Finding the biaxial strain in the (001) plane that gives Si2GeSn (P-4m2) a chosen elastic constant C11

The question here is which biaxial strain in the (001) plane brings the elastic constant C11 of Si2GeSn (P-4m2) to 119.7 GPa, with a tolerance of 2.0 GPa. The runs were done with PBEsol in Quantum ESPRESSO. Keep in mind that runs can be done only at -2, -1, 0, +1 and +2 %.

The first run, at 0 %, gives 135.9 GPa.
The value is above the target. Since one run gives no direction, we try +2 % next, which gives 118.9 GPa.
The result lies within the tolerance, and the search is done after two runs.
If we interpolate between the runs, 119.7 GPa itself corresponds to about +1.91 %.